Finding the pressure that gives Cs2LiYCl6 (Fm-3m) a chosen maximum zone-centre phonon frequency without LO shift

Using the unnamed code with PBE, we search for the pressure at which Cs2LiYCl6 (Fm-3m) reaches a maximum zone-centre phonon frequency without LO shift of 300.1 cm⁻¹, within 3.0 cm⁻¹. Calculations are available only at the following settings: 0, 1.5, 3 and 6 GPa.

At 0 GPa, the first calculation gives 266.4 cm⁻¹. Since the first run already sat at one end of the range of settings and its value was too low, the remaining candidates all lie on one side of it. Of these, 1.5 GPa comes next, and it gives 284.4 cm⁻¹. Taking the last two runs and joining them with a straight line, we expect the target at roughly 2.8 GPa. The closest available setting, 3 GPa, gives 300.2 cm⁻¹. This lies close enough to the target, and we stop here.